We look for the biaxial strain in the (100) plane at which the volume per atom of Pb6Te5Se (C2/m) equals 33.97 Å³, allowing a tolerance of 0.06 Å³. The answer comes from calculations with PBE in Quantum ESPRESSO. For this question, results exist at -1.2, 0, +1.2 and +2.4 % only.

Run one is made at 0 %. It gives 34.38 Å³. Because stretching a crystal usually gives it more volume, a result that is too high tells us which side to search on. The next run uses -1.2 % and gives 33.96 Å³. Since this lies within the tolerance, the search is finished.